## Screening films that contain antimony by electron affinity

Which of 13 films that contain antimony has an electron affinity of 1.9 eV, within 0.1 eV? I calculated the electron affinity for one candidate at a time, using PBEsol in Quantum ESPRESSO 7.5. Earlier calculations already give the mean nearest-neighbour distance of every candidate. They are listed below.

```
candidate          crystal structure                    film  mean nearest-neighbour distance (Å)
GaSb(10-10)                 wurtzite                  11.2 Å                               2.6162
Na2LiSbO4(11-20)               P-6m2                   3.6 Å                               1.9897
CaCd2Sb2(0001)                     –  8 Å, Cd at the surface                               2.8444
In5Sb3P2(100)                   Imm2                   6.6 Å                               2.6263
GaIn4SbAs4(11-20)                R3m                   4.3 Å                               2.5583
CdSb(001)                       Pbca                   8.5 Å                               2.7867
AlIn2SbP2(010)                  Imm2                   4.2 Å                               2.4648
Ga2In2SbAs3(010)                  Cm                   8.4 Å                               2.5265
Sb2O3(001)                      Pccn                   5.4 Å                               1.9910
GaInSb2(100)                  Pmn2_1                   8.9 Å                               2.6769
B3Sb2As(100)                    Imm2                   3.6 Å                               2.0535
AlSb(110)                zinc blende                   8.7 Å                               2.6514
Rb3Sb(0001)                 P6_3/mmc                  16.7 Å                               3.6709
```

For films that contain antimony, earlier results show a smaller electron affinity mostly in those with a larger mean nearest-neighbour distance. The search follows this. For GaSb(10-10), the first candidate, the result is 4.1 eV. Since the value is too high, the next choice is Rb3Sb(0001), whose mean nearest-neighbour distance is larger at 3.6709 Å. The result is 1.9 eV. This is the crystal I was looking for, so the search ends here.